This search looks for the pressure at which the change in volume per atom of PbTe (rock salt) comes to -1.2 %, within 0.2 %, using PET-OMat-S in UPET. The available runs cover 0.5, 1, 1.5 and 2 GPa and no other settings.

The search begins at 2 GPa, with a result of -4.7 %. Because the first run already sits at an extreme setting and its value is too low, the search can only move in one direction. The next run takes 1 GPa and yields -2.6 %. A linear estimate from the last two runs puts the target near 0.33 GPa. We run at 0.5 GPa, the closest available setting, and obtain -1.3 %. This value falls within the tolerance, and the search concludes.